# Finding the biaxial strain in the (010) plane at which AuHgPb8 (C222) reaches a target strain normal to the plane

This workflow looks for the biaxial strain in the (010) plane that brings the strain normal to the plane of AuHgPb8 (C222) to -2.1 %, allowing a deviation of 0.3 %, and answers the question with PBE calculations in the unnamed plane-wave code. Runs are possible only at the following settings: -3, -1.5, +1.5 and +3 %.

A first calculation at -3 % yields 3.8 %.

The value obtained so far is too high. Because a crystal that is stretched in a plane usually gets thinner across it, the search moves to -1.5 %, which gives 2.1 %.

Since the last change helped but fell short, the setting is pushed further to +1.5 %. The result there is -1.5 %.

The last step moved the value in the right direction but not far enough, so the next run goes further, to +3 %, and gives -3.1 %.

Between +1.5 % and +3 %, two neighbouring settings, the result crosses the target of -2.1 %, although neither run lands within the tolerance. The workflow reports +1.5 % as the closest, with -1.5 %, and notes that interpolating linearly between the two results gives about +2.1 %.